The question is which of 13 crystals of three elements has a maximum zone-centre phonon frequency without LO shift of 1057.46 cm⁻¹, to within 30.00 cm⁻¹. To answer it, we calculate the maximum zone-centre phonon frequency without LO shift candidate by candidate, using PET-OMAD-S+D3(BJ) in UPET. Here is the mean nearest-neighbour distance for each candidate, as found in earlier calculations:

```
candidate         structure  mean nearest-neighbour distance (Å)
Si7SnC8                  Pm                               1.8846
Al5As2P3                R3m                               2.3652
TiSiC2               P6_3mc                               1.9078
ZnGeN2                  R3m                               1.8629
ZrRhAs         half-Heusler                               2.5891
CrMoO6                   Pm                               1.6613
SrZrO3     cubic perovskite                               2.2217
Ga2AsP                  R3m                               2.3545
HfSiC2                  R3m                               1.9541
GaAlSb2               P-4m2                               2.6234
Ag2CO3               P2_1/m                               1.5883
ZnCdTe2                P3m1                               2.6487
TaVO5                Pmn2_1                               1.7881
```

Earlier results for crystals of three elements show that those with a larger mean nearest-neighbour distance mostly have a lower maximum zone-centre phonon frequency without LO shift. We use this to guide our choice.

We start with ZnCdTe2. Its maximum zone-centre phonon frequency without LO shift comes out as 189.22 cm⁻¹. Since the result is too low, the next candidate should have a smaller mean nearest-neighbour distance. We take TaVO5 (1.7881 Å) and get 1006.32 cm⁻¹. The linear estimate from the last two results is a mean nearest-neighbour distance of about 1.7342 Å. Among those left, CrMoO6 is nearest at 1.6613 Å, and its result is 1042.92 cm⁻¹. That is the crystal we wanted. The search ends here.